# Screening crystals that contain boron for a target density

To find a crystal among 17 crystals that contain boron whose density equals 3.5 g/cm³ within 0.3 g/cm³, we calculated the density candidate by candidate using PET-OMat-S in UPET. The known values of the mean atomic mass for the candidates are collected in the following table.

| candidate | mean atomic mass (u) |
|---|---|
| GaB4N5 (R3m) | 18.30 |
| Co2NiB (Pnma) | 46.84 |
| AlGa2B3N6 (Cm) | 23.57 |
| GaBN2 (R3m) | 27.14 |
| TiB (I4_1/amd) | 29.34 |
| ScNi3B2 (P6/mmm) | 40.44 |
| GaIn3BN5 (R3m) | 49.50 |
| TaMnB2 (Amm2) | 64.38 |
| Zr6SiSnB (P-62m) | 78.33 |
| In3BN4 (Pm) | 51.41 |
| BAs (wurtzite) | 42.87 |
| BPC2 (P222_1) | 16.45 |
| ZrCo3B2 (P6/mmm) | 48.27 |
| InBAsP (Pm) | 57.88 |
| RuBC (P-6m2) | 41.30 |
| Co2NiPtB2 (Fmm2) | 65.54 |
| Mo3B (Cmcm) | 74.67 |

Since earlier results for crystals that contain boron show that a higher density is mostly found where the mean atomic mass is higher, the search was directed accordingly. The initial calculation, for AlGa2B3N6, gives 4.5 g/cm³. As the value lies above the target, the search continued with BPC2, which has a lower mean atomic mass of 16.45 u and gives 3.3 g/cm³. With agreement within the tolerance, this crystal is the one sought, found after two runs.